Among 10 crystals of 5 elements, a crystal with a mean nearest-neighbour distance within 0.03 Å of 2.66 Å is sought. Each candidate is calculated in turn with PBEsol, using VASP. The following table lists the mean atomic mass of each candidate, which is already available.

```
candidate	structure	mean atomic mass (u)
Cu4BiAs2PS4	Pm	64
KLaHfNbO6	F-43m	55
Zn3Hg3TeSe2S3	P31m	98
ZrHfSiGeO8	I-4m2	42
RbKLa2Mg4O8	I4/mmm	39
Zr2Sn2Te3SeS4	Cm	84
ScGa2In3Cu6O12	P-31m	46
Al2Ga3InAs5P	Cm	65
PtSnTeSeS2	Pm	97
Cd3Hg3Te3Se2S	Cm	126
```

Among crystals of 5 elements, a higher mean atomic mass has mostly gone with a larger mean nearest-neighbour distance in earlier results, and the search uses this as a guide.

For the first candidate, Cu4BiAs2PS4, the mean nearest-neighbour distance comes out as 2.26 Å. Being below the target, this calls for a higher mean atomic mass. Zn3Hg3TeSe2S3, at 98 u, gives 2.42 Å. This lies below the target. With its higher mean atomic mass of 126 u, Cd3Hg3Te3Se2S is calculated next and gives 2.64 Å. This crystal satisfies the tolerance and is the one looked for, and the search concludes after three runs.